This search asks which share of Hf replaced by Ta gives HfB2 (P6/mmm) a shear modulus of 257.41 GPa, with a tolerance of 2.00 GPa. The answer comes from a series of calculations with PBEsol in VASP. Only 0, 25, 50, 75 and 100 % are available as settings for the runs, and any answer must be chosen from among them.

To get started, we calculate at 75 % and obtain 220.85 GPa. This is too low, but from a single run we cannot yet tell which way to go, so we make a second run at 50 %. It gives 241.24 GPa. A straight line through the last two runs reaches the target at about 30 %. The nearest setting available is 25 %, and it gives 243.96 GPa. That step helped, though not enough. Going further, to 0 %, we get 257.86 GPa. The result lies within the tolerance, which means the search is finished. Reaching 257.41 GPa took four runs.